## Finding the biaxial strain in the (001) plane that gives SrW2O6 (C2/m) a chosen volume per atom

The task is to find the biaxial strain in the (001) plane at which the volume per atom of SrW2O6 (C2/m) reaches 13.74 Å³, within 0.01 Å³. We answer this with HSE06 calculations in the unnamed plane-wave code. In this workflow the setting can take the values -1.5, -1, -0.5 and 0 % and nothing in between.

The first run, at 0 %, gives 13.99 Å³.

So far the result is too high, and stretching a crystal usually gives it more volume. The search therefore moves to -1 %, on the side that corrects this, and obtains 13.82 Å³.

The linear estimate from the last two runs is about -1.47 %, so the next run is at -1.5 %, the nearest available setting. It gives 13.74 Å³.

The result is within the tolerance, which ends the search.